# Selecting from crystals of space group Cm that contain sulfur a crystal with a wanted minimum direct gap

Find, among 12 crystals of space group Cm that contain sulfur, one with a minimum direct gap of 2.28 eV within 0.05 eV. Each candidate is calculated in turn with PBE+D3 in CP2K. Start from mean nearest-neighbour distance, known for each candidate from earlier calculations.

```
candidate    mean nearest-neighbour distance (Å)
Zn3CdHg2S6                                2.4003
BiSb3S6                                   2.7059
CuAg2TeS3I                                2.4180
Sn4SeS7                                   2.6173
AlGa2InS6                                 2.3746
Zn2Cd2Te3S                                2.5709
Sb4Te3Se2S                                2.9263
InBi2SbS6                                 2.5917
Cd2SbPS6                                  2.3148
MgZn3S4                                   2.3487
BiSbS3                                    2.5969
Bi6Te4Se3S2                               2.9690
```

Earlier results for crystals of space group Cm that contain sulfur show mean nearest-neighbour distance and minimum direct gap mostly moving in opposite directions: a larger mean nearest-neighbour distance, a smaller minimum direct gap. The next candidate is chosen accordingly.

The search begins with Bi6Te4Se3S2, giving 0.21 eV. Too low, so the next pick has a smaller mean nearest-neighbour distance: MgZn3S4, 2.3487 Å, giving 2.30 eV. This is the one looked for. It agrees with 2.28 eV within the tolerance.